## Which biaxial strain in the (001) plane brings InHF2 (P4/mmm) to the target density?

Here we search for the biaxial strain in the (001) plane at which the density of InHF2 (P4/mmm) equals 4.01 g/cm³ to within 0.02 g/cm³, using PET-OMAD-S in UPET. The workflow supports runs at -1.5, 0, +1.5 and +3 % and at no other settings.

We start at 0 %, which gives 3.90 g/cm³. The value so far is too low. Since stretching a crystal usually lowers its density, the next setting to try is -1.5 %, which gave 4.01 g/cm³. With that, the result is within the tolerance and the search is done.